This section seeks the biaxial strain in its plane that brings the film height of Ga2In2Se3S (single layer) to 5.063 Å, within 0.009 Å. The calculations are done with r2SCAN in VASP. Only the settings 0, +1.2, +2.4 and +4.8 % were available for the runs.

At 0 %, the first run yields 5.116 Å. A value that is too high at an end of the range leaves just one direction to go. So the search moves to +2.4 %. This run gives 5.023 Å. Drawing a straight line through the last two results puts the target at about +1.4 %, so the next run is at +1.2 %, the nearest setting available. It gives 5.069 Å. The tolerance is satisfied at this point, which concludes the search.